The question here is which biaxial strain in the (001) plane gives Ca3PCl3 (Pm-3m) a strain normal to the plane of -0.45 %, within 0.07 %. We calculate the strain normal to the plane with PET-MAD-S 1.6+D3(BJ), using UPET. Our runs are limited to the settings -3, -1.5, +1.5 and +3 %.

At +1.5 %, our first run yields -0.32 %. So far the result is too high. We know that a crystal that is stretched in a plane usually gets thinner across it. This points to +3 %, which yields -0.67 %. The target of -0.45 % lies between the results for +1.5 % and +3 %, two neighbouring settings, but neither result falls within the tolerance. The closest is +1.5 %, with -0.32 %. A straight line between the two results reaches the target at about +2.1 %.